Finding the pressure that gives BaTiO3 (P4mm) a chosen density

Calculations with PET-OMat-S in UPET 0.3.1 are used to answer one question: at which pressure does BaTiO3 (P4mm) reach a density of 6.106 g/cm³, within 0.020 g/cm³? The choice is restricted. Runs are possible at 0, 2.5, 5 and 7.5 GPa, and not at values in between.

A first calculation at 0 GPa gives 5.729 g/cm³.

Here the result is too low. Since pressure raises the density, we can tell where to look rather than guess. The next run uses 2.5 GPa, and it yields 5.881 g/cm³.

Still short of the target, we push on in the same direction. At 5 GPa the value is 6.004 g/cm³.

A linear estimate from the last two runs puts the target at about 7.1 GPa. The closest setting we can use is 7.5 GPa, and it gives 6.111 g/cm³.

That value is near enough to the target, so we stop after four runs.

The following table sums up the runs. They are listed in the same order as they were performed.

| pressure (GPa) | density (g/cm³) |
|---|---|
| 0 | 5.729 |
| 2.5 | 5.881 |
| 5 | 6.004 |
| 7.5 | 6.111 |